PBE+D3(BJ) calculations in VASP locate the pressure that gives AuBiH4 (Cmmm) a volume per atom of 11.52 Å³, within 0.07 Å³. The available runs cover 0, 3, 4.5 and 6 GPa and no settings in between.

The search begins at 0 GPa, which gives 12.61 Å³.

The current result is too high, and pressure lowers the volume per atom. The search therefore tries 4.5 GPa next and obtains 11.49 Å³.

That meets the target of 11.52 Å³ within the tolerance, and the search stops.

Exactly 11.52 Å³ falls at approximately 4.38 GPa when we interpolate between runs.